### The biaxial strain in the (110) plane at which KCl (rock salt) reaches a given band gap

At what biaxial strain in the (110) plane does the band gap of KCl (rock salt) come to 6.879 eV, within 0.010 eV? This is answered by calculations with B3LYP, carried out in PySCF 2.15.1. Structural relaxation was done beforehand with PBEsol, and the values here were calculated on those structures. Within this data set, results can only be looked up at -2, -1, 0, +1 and +2 %.

A first run is made at 0 %. It gives 6.923 eV.

The value is above the target, and a single run does not show the direction to take. A second run at -1 % gives 6.956 eV.

Following a straight line through the two most recent runs, the target would be met at roughly +1.3 %. At +1 %, the nearest setting, the result is 6.850 eV.

No available setting gives a result close enough to 6.879 eV. The target lies between the results of two neighbouring settings, 0 % and +1 %, and neither is within the tolerance. +1 % comes closest, with 6.850 eV. On a straight line between the two results, the target falls at about +0.6 %.